This search covers 14 crystals of space group Fm-3m. The target is a band gap of 0.68 eV, within 0.10 eV. We run PBEsol in GPAW for one candidate at a time. The crystal structures were relaxed beforehand with another method, r2SCAN.

Below is the mean atomic mass of each candidate. These values are already known.

| candidate | mean atomic mass (u) |
|---|---|
| MgPb2TeO6 | 66.23 |
| K2SeBr6 | 70.73 |
| Ba2CoWO6 | 61.34 |
| K2ReBr6 | 82.65 |
| WPb3S6 | 99.78 |
| LiPt7 | 171.56 |
| Ca2ZrPbO6 | 47.46 |
| Sr2TaAlO6 | 47.92 |
| ZrSn2PbO6 | 63.18 |
| Mg3WS6 | 44.91 |
| Ba2YNbO6 | 55.25 |
| Cs2PbCl6 | 76.19 |
| Cs2SnCl6 | 66.36 |
| NaBiF6 | 43.24 |

Earlier results for crystals of space group Fm-3m show a pattern. Those with a higher mean atomic mass mostly have a smaller band gap. This guides our choice.

First we calculate K2SeBr6. Its band gap is 1.44 eV. This is too high. So we pick a crystal with a higher mean atomic mass: K2ReBr6, with 82.65 u. It gives 0.73 eV. The search ends here, after two runs. This is the crystal we looked for.